## Strain along [11-20] under uniaxial stress and the mean nearest-neighbour distance of W3MoSe5S3 (P3m1)

This section determines the strain along [11-20] under uniaxial stress at which W3MoSe5S3 (P3m1) has a mean nearest-neighbour distance of 2.4618 Å, within 0.0007 Å, using PBE+D3(BJ) in VASP. Calculations can only be run at -3, -2, -1 and 0 %.

The search begins at 0 %, which gives 2.4716 Å.

Because stretching a crystal usually moves its atoms apart, a value that is too high calls for a move toward −1 %. The run there gives 2.4666 Å.

Drawing a straight line through the last two results puts the target near −2.0 %, so the next run is at −2 %. It gives 2.4617 Å.

With this, the search is complete after three runs.